At which shear strain between [001] and [010] does the band gap of Ga8As7P (Cm) come to 0.88 eV, within 0.02 eV? This is found out here by a series of calculations with HSE06@PBE, carried out in GPAW. The structures were not relaxed in these calculations. They had already been relaxed with PBE. The choice of settings is limited, since a run can be set up only at 0, +1.8, +3.6 and +5.4 %.

The search is started at +5.4 %, where 0.70 eV is obtained. The first run was made at an end of the range, and the value obtained was too low. Only the settings on one side therefore remain, so +1.8 % is tried next. It gives 0.97 eV.

If a straight line is drawn through the last two results, the target is reached at about +3.0 %. The run is made at the nearest available setting, +3.6 %, and gives 0.87 eV. This is within the tolerance, so the search is complete.

The table below summarises the runs described above, listed in the order in which they were performed.

| strain (%) | band gap (eV) |
|---|---|
| 5.4 | 0.70 |
| 1.8 | 0.97 |
| 3.6 | 0.87 |